Which pressure gives AlN (wurtzite) a mean nearest-neighbour distance of 1.8824 Å, within 0.0010 Å? Runs with MACE-MPA-0+D3(BJ) in MACE settle it. The available settings are 0, 1.5, 3, 4.5 and 6 GPa, and no others.

A first calculation at 0 GPa yields 1.8896 Å.
The value so far is too high. Since pressure usually brings the atoms closer together, the next setting is 1.5 GPa, which gives 1.8843 Å.
The step was in the right direction but fell short. Continuing to 3 GPa gives 1.8794 Å.
Neither 1.5 GPa nor 3 GPa, two neighbouring settings, gives a result within the tolerance, although 1.8824 Å lies between their results. 1.5 GPa comes closest with 1.8843 Å. The interpolated setting is about 2.1 GPa.